Calculations with PBEsol in the unnamed code were used to find at which biaxial strain in its plane the film height of Bi4Sb2Te9 (single layer) came to 7.468 Å, within 0.008 Å. The runs were restricted to the following settings: -1, -0.5, 0, +0.5 and +1 %.

At 0 %, the starting point, the result was 7.504 Å. The result exceeded the target, but one run alone did not indicate the direction. A second run at +1 % gave 7.423 Å. From the last two runs, a linear estimate placed the target at roughly +0.44 %. The nearest setting available was +0.5 %, which gave 7.464 Å. At +0.5 % the value of 7.464 Å met the target, and the search ended after three runs.